Tuning the uniaxial stress of PdPt3Si2Ge2 (Pm) by strain along [100] under uniaxial stress

At which strain along [100] under uniaxial stress does PdPt3Si2Ge2 (Pm) have a uniaxial stress of 1.3 GPa, within 0.3 GPa? We answer this question with PBEsol calculations in VASP. For this question, the available settings are -1.6, -0.8, +0.8 and +1.6 %, and we cannot compute any values in between.

We begin with a run at -1.6 %, which gives -2.8 GPa.

So far the result is too low. We know that more stretching needs more tensile stress. This points to +0.8 %, which yields 1.2 GPa.

This meets the target of 1.3 GPa within the tolerance, and the search finishes after two runs.